The aim here is to find the biaxial strain in the (001) plane that gives GeO2 (rutile) a mean nearest-neighbour distance of 1.8362 Å, within 0.0020 Å. I ran the calculations with SCAN in VASP. Runs can be done at -3.6, -2.4, -1.2 and 0 % and at no other setting.

The first run, at 0 %, gave 1.8864 Å. The value so far is too high. Since stretching a crystal usually moves its atoms apart, I moved to -2.4 %, which gave 1.8599 Å. Drawing a straight line through the last two results, I expected the target near -4.5 %. The closest setting I could use was -3.6 %, which gave 1.8366 Å. Since this lies within the tolerance, no further runs were needed. The search took three runs in total.